## Finding the pressure that gives NbMoSeS3 (P3m1) a chosen lattice parameter a

The pressure is adjusted until the lattice parameter a of NbMoSeS3 (P3m1) lies within 0.003 Å of 3.224 Å. Each run uses PBE+D3(BJ) as implemented in GPAW. Runs could be carried out at 0, 1.5, 3, 4.5 and 6 GPa and at no other setting.

Starting at 1.5 GPa, the calculation returns 3.240 Å.

It is known that pressure usually shortens the lattice parameters. With the current value too high, this fixes the side on which the next setting lies. The run at 3 GPa gave 3.225 Å. With this result, the target of 3.224 Å is met within the tolerance. The search is complete.